For Ti2FeMo (P2/m), the strain along [001] under uniaxial stress is varied until the maximum atomic spin moment comes to 0.777 μB within 0.020 μB, with each run calculated by PBE in Quantum ESPRESSO. The available settings are -2, -1, 0, +1 and +2 %, and runs at settings in between are not possible.

The search begins at -2 %, which gives 0.726 μB. Too low at the extreme setting means the remaining settings are all on one side. The next run uses -1 % and returns 0.847 μB. The search ends without a setting that meets the tolerance. Results for the neighbouring settings -2 % and -1 % bracket 0.777 μB, yet both miss it. Closest is -2 %, with 0.726 μB, and linear interpolation places the target near -1.6 %.